Calculations with PBE in the unnamed plane-wave code determine the share of Co replaced by Cu that brings the formation energy of In2CoAu (Cmmm) to −0.0492 eV/atom within 0.0020 eV/atom. Runs are possible only at 0, 33.3, 66.7 and 100 %.

Starting at 33.3 %, the result is −0.0209 eV/atom. Too high, direction unknown from one run. Second run at 0 % gives 0.0081 eV/atom. By a straight line through the last two runs, the target lies at about 66 %. Run at 66.7 %, the nearest available: −0.0486 eV/atom. That matches −0.0492 eV/atom within tolerance, and the search stops here, after three runs.

The runs described above, in order:

```
share replaced (%)  formation energy (eV/atom)
33.3                                   −0.0209
0                                       0.0081
66.7                                   −0.0486
```